Using PET-MAD-S 1.6 in UPET, the mean nearest-neighbour distance is calculated for one candidate after another, in order to find which of 12 crystals of space group C2 reaches 2.6014 Å within 0.0400 Å. The table below lists the mean atomic mass of each candidate, which is already known.

| candidate | mean atomic mass (u) |
|---|---|
| CuAg5As2S8 | 63 |
| Zn2Cu2SiSn3P8 | 56 |
| Si5C7 | 19 |
| Mg10TlPb | 55 |
| Ti2GeO6 | 29 |
| Hf2Si3PbN8 | 54 |
| Al2In2Se3S3 | 62 |
| Sc3Ga2InN6 | 39 |
| Zn4SiSn3P8 | 56 |
| Ta4RuOs3 | 174 |
| Al2In2SeS5 | 52 |
| In4Ag3AuI4N4 | 96 |

Among crystals of space group C2, a higher mean atomic mass has in earlier results mostly gone with a larger mean nearest-neighbour distance, and the search is guided accordingly.

The search begins with Ti2GeO6. Its mean nearest-neighbour distance is calculated to be 1.7693 Å.

Since the value is too low, a candidate with a higher mean atomic mass is chosen, namely In4Ag3AuI4N4 (96 u). The calculation gives 2.3119 Å.

As the value falls short of the target, the next candidate should have a higher mean atomic mass. This is Ta4RuOs3, at 174 u, which gives 2.6983 Å.

The search therefore ends without a match. On the evidence of the results so far and the rule that guided the search, the wanted crystal should have a mean atomic mass between 96 u and 174 u, yet none of the untried candidates falls within that interval. The closest value obtained was that of Ta4RuOs3, at 2.6983 Å.